For TaNb2N3 (P-6m2), the biaxial strain in the (0001) plane that gives a mean nearest-neighbour distance of 2.217 Å within 0.003 Å is determined with PET-OMat-S, using UPET 0.3.1. Runs are restricted to -3, -1.5, 0, +1.5 and +3 %.

A first run is made at +1.5 % and gives 2.252 Å.

Because stretching a crystal usually moves its atoms apart, and the value so far is too high, the search was moved to −1.5 %. A value of 2.222 Å was found.

The direction of the last step was correct, though not sufficient. At −3 %, further along, 2.209 Å is obtained.

Neither −3 % nor −1.5 % gives a result within the tolerance, although the target of 2.217 Å lies between them and no setting exists between the two. The best of them is −1.5 %, at 2.222 Å. A straight line between their results meets 2.217 Å at about −2.1 %.